# Candidate search for a given maximum zone-centre phonon frequency without LO shift among crystals that contain bromine

Among 9 crystals that contain bromine, one with a maximum zone-centre phonon frequency without LO shift of 315.35 cm⁻¹ ± 6.00 cm⁻¹ is sought. Each candidate is calculated in turn, using r2SCAN+rVV10 in the unnamed plane-wave code.

The table below lists the mean nearest-neighbour distance of every candidate, taken from earlier calculations.

<table>
<tr><th>candidate</th><th>structure</th><th>mean nearest-neighbour distance (Å)</th></tr>
<tr><td>PbSbS2Br</td><td>C2/m</td><td>2.7153</td></tr>
<tr><td>Cs2TiBr3Cl3</td><td>R3m</td><td>2.7011</td></tr>
<tr><td>SnSbBr</td><td>P3m1</td><td>2.9396</td></tr>
<tr><td>RbKAl2Br8</td><td>Cmmm</td><td>2.6947</td></tr>
<tr><td>CrSBr</td><td>Pmmn</td><td>2.4278</td></tr>
<tr><td>SnAsBr</td><td>P3m1</td><td>2.7599</td></tr>
<tr><td>SnPBr</td><td>P3m1</td><td>2.6837</td></tr>
<tr><td>LiBiBr2Cl2</td><td>Cmmm</td><td>2.6887</td></tr>
<tr><td>SnBiBr</td><td>P3m1</td><td>3.0975</td></tr>
</table>

For crystals that contain bromine, earlier results indicate that maximum zone-centre phonon frequencies without LO shift mostly fall as mean nearest-neighbour distances rise. Candidates are chosen accordingly.

1. The search begins with LiBiBr2Cl2, which gives 269.16 cm⁻¹.
2. That is too low. Next comes a crystal with a smaller mean nearest-neighbour distance: SnPBr, at 2.6837 Å. It gives 316.04 cm⁻¹.

This crystal is the one sought. Search complete.